This part records a search among 11 crystals of space group R-3m that contain palladium for an elastic constant C33 of 366.7 GPa, within 10.0 GPa. Each candidate was calculated on its own with MACE-MPA-0 in MACE. Here are the candidates with their volume per atom, as found in earlier calculations:

```
candidate   volume per atom (Å³)
Co4AgPd3                   13.73
Pd2Pt3                     15.51
FePd                       14.09
NaPd2O3                    15.21
Hf2Al3Pd                   17.20
In2Au3Pd3                  17.88
Zn2PdPtO4                  12.06
Cd2Ag4AuPd                 18.35
CoPdIr2Si8                 15.13
Co3Pd2                     13.01
InCd2Ag4Pd                 18.88
```

Earlier results show that, among crystals of space group R-3m that contain palladium, a larger volume per atom mostly goes with a lower elastic constant C33. This guided which candidate I tried next.

First I calculated Co4AgPd3 and got 297.2 GPa. That is too low, so I moved to a crystal with a smaller volume per atom: Zn2PdPtO4, at 12.06 Å³. It gave 408.9 GPa. Following a straight line through the last two results leads to a volume per atom of about 12.69 Å³. I ran Co3Pd2, the nearest remaining candidate at 13.01 Å³, and obtained 365.1 GPa. With this result within the tolerance, the search is over after three runs, and this is the crystal I was after.